# Screening crystals that contain tin for a target band gap

Which of these 9 crystals that contain tin has a band gap of 2.30 eV, within 0.09 eV? The band gap is calculated with PBE in SIESTA 5.4.2, one candidate at a time. The structures used here come from an earlier relaxation with r2SCAN. For each candidate, the mean atomic mass is already available:

```
candidate   structure  mean atomic mass (u)
HfSi2SnO8        Imm2                    40
Hf4PtSnC4        P3m1                   108
SrCaSn2O6      P4/mmm                    46
MgGe2SnAs4         Cm                    73
Hf2SnPbO6        Amm2                    78
Ca4SnPbO8        P2/m                    44
Ba2SnPbO6      P4/mmm                    70
Si2GeSnO8        Pmmm                    31
Ge15Sn           P3m1                    76
```

The choice is guided by earlier results for crystals that contain tin, where the band gap is mostly smaller when the mean atomic mass is higher. First up is MgGe2SnAs4. Its band gap comes out at 0.00 eV. Too low. We move to a lower mean atomic mass and try Si2GeSnO8 (31 u), which gives 2.24 eV. That matches the target of 2.30 eV, so the search ends here.